# Pressure as a handle on the elastic constant C13 of TiAl3 (I4/mmm)

The goal is an elastic constant C13 of 65 GPa, within 1 GPa, for TiAl3 (I4/mmm). The setting to adjust is the pressure, and each run uses PBEsol in VASP. Runs can only be set up at the following settings: 0, 1.5, 3 and 6 GPa.

The first run, at 0 GPa, gives 48 GPa. Since the starting setting was an extreme one and its result came out too low, the search can only move in one direction. Trying 1.5 GPa gives 53 GPa. Taking a straight line through the last two points, the target falls at about 5.1 GPa. Running at the nearest setting, 6 GPa, gives 65 GPa. The target of 65 GPa is now met within the tolerance, and the search is complete.

All the runs from this section are collected in the following table, in the order they were carried out.

| pressure (GPa) | C13 (GPa) |
|---|---|
| 0 | 48 |
| 1.5 | 53 |
| 6 | 65 |